### Locating a crystal with a chosen ionisation energy among films with (001) faces

Our target is an ionisation energy of 6.52 eV, within 0.10 eV, among 12 films with (001) faces. Candidates are calculated one at a time with PBEsol in GPAW with local orbitals. The following table collects the band gap for each candidate, as obtained in earlier calculations.

| candidate | crystal structure | film | band gap (eV) |
|---|---|---|---|
| MgS(001) | rock salt | 10.4 Å | 2.9 |
| AgF(001) | rock salt | 4.9 Å | 0.2 |
| ZrO2(001) | P4_2/mnm | 6.5 Å | 3.8 |
| ZrTiO4(001) | C2/m | 13.0 Å | 3.0 |
| PbSe(001) | rock salt | 15.4 Å | 0.6 |
| TiCu4S4(001) | I-42m | 20.9 Å | 1.0 |
| PtP2(001) | Pa-3 | 5.7 Å | 0.5 |
| HfTiO4(001) | C2/m | 12.9 Å | 3.1 |
| SnTe(001) | rock salt | 6.3 Å | 0.5 |
| HfO2(001) | P2_1/c | 10.4 Å | 3.6 |
| TiO2(001) | C2/m | 18.8 Å | 2.4 |
| SiO2(001) | rutile | 6.7 Å | 2.2 |

For films with (001) faces, earlier results indicate that the ionisation energy is mostly higher where the band gap is larger. We rely on this when choosing candidates. We begin with SnTe(001), whose ionisation energy comes out at 3.89 eV. Being below the target, this calls for a candidate with a larger band gap. ZrO2(001), at 3.8 eV, gives 6.54 eV. This is within the tolerance of the target value, so this crystal is the one we were looking for, found after two runs.